The task is to find the strain along [110] under uniaxial stress that puts the volume per atom of LaIr2 (cubic Laves) at 19.230 Å³, with a tolerance of 0.010 Å³. We calculate with PBE, using VASP 6.6.1. The available settings are -1.2, 0, +1.2 and +2.4 %. There are no runs at any other setting.

The first run is at +2.4 % and gives 19.479 Å³. Current value: too high. The physics says that stretching a crystal usually gives it more volume, so the next setting is 0 %, and it yields 19.309 Å³.

On a straight line through the last two results, the target sits at about -1.1 %. At -1.2 %, the nearest setting, we get 19.231 Å³. That is within the tolerance, so the search stops here.